Screening films with (110) faces for a target ionisation energy

Which of 10 films with (110) faces has an ionisation energy of 4.42 eV, to within 0.10 eV? To answer this, candidates are calculated one after another with PBEsol in Quantum ESPRESSO.

For each candidate, the band gap is available from earlier calculations. The values are as follows.

```
candidate      crystal structure                     film  band gap (eV)
GaInP2(110)                I-42d                    8.0 Å            1.2
SrCaPCl(110)              P4/mmm                   15.2 Å            0.5
AgGaS2(110)                I-42d                   10.0 Å            1.7
Pb3TeSe2(110)             I4/mmm                    6.2 Å            0.9
In3SbAs2(110)                  –  13 Å, Sb at the surface            0.3
GaB2As3(110)              Cmc2_1                    5.4 Å            0.7
CsCl(110)              rock salt                   12.2 Å            4.3
HfTiO4(110)             I4_1/amd                    4.8 Å            3.2
K2PtCl6(110)               Fm-3m                   10.3 Å            1.8
Zn2GeO4(110)               I-42d                    5.0 Å            2.5
```

Among films with (110) faces, a larger band gap has in earlier results mostly gone with a higher ionisation energy, and the selection is guided accordingly.

Starting with AgGaS2(110), one obtains an ionisation energy of 5.97 eV.

This is too high, so a crystal with a smaller band gap is taken next. The choice is SrCaPCl(110), with a band gap of 0.5 eV, and it gives 3.32 eV.

A straight line through the last two results puts the target at a band gap of about 1.0 eV. Of the remaining candidates, Pb3TeSe2(110) comes closest, at 0.9 eV, and gives 4.35 eV.

This crystal therefore meets the target of 4.42 eV, and the search concludes after three runs.